### Search over biaxial strain in the (001) plane for the Fermi velocity of NbSF2 (P4/mmm)

NbSF2 (P4/mmm): the biaxial strain in the (001) plane that gives a Fermi velocity of 5.554 ×10⁵ m/s within 0.040 ×10⁵ m/s is sought. Each run uses PBEsol in VASP. The available settings are -4.5, -3, -1.5 and 0 %, and no others can be run.

The starting run, at 0 %, yields 5.036 ×10⁵ m/s. Starting at an end of the range gave a value that was too low. That leaves settings on one side only. The next run uses −1.5 % and gives 5.307 ×10⁵ m/s. A straight line through the last two runs reaches the target near −2.9 %. Nearest available setting −3 % gives 5.577 ×10⁵ m/s. The target is met within tolerance after three runs. No further runs.

The table below lists every run from this entry in order of execution.

| strain (%) | mean Fermi velocity (×10⁵ m/s) |
|---|---|
| 0 | 5.036 |
| −1.5 | 5.307 |
| −3 | 5.577 |